### Adjustment of the minimum direct gap of GaS (P6_3/mmc) by variation of the strain along [11-20] under uniaxial stress

Sought is the strain along [11-20] under uniaxial stress at which GaS (P6_3/mmc) has a minimum direct gap of 2.765 eV (within 0.020 eV). Calculations with DD-PBE0 in VASP are used for this. All structures had been relaxed beforehand, with r2SCAN+D3(BJ). Runs can be performed at the following settings only: 0, +1, +2 and +3 %.

The first run is made at 0 %, and 2.864 eV is obtained.

Too high a value was returned by the first run, made at an extreme setting. This left settings on a single side, of which +1 % was taken next. It gave 2.757 eV. This result is accepted, as it falls within the tolerance of the target. The search required two runs.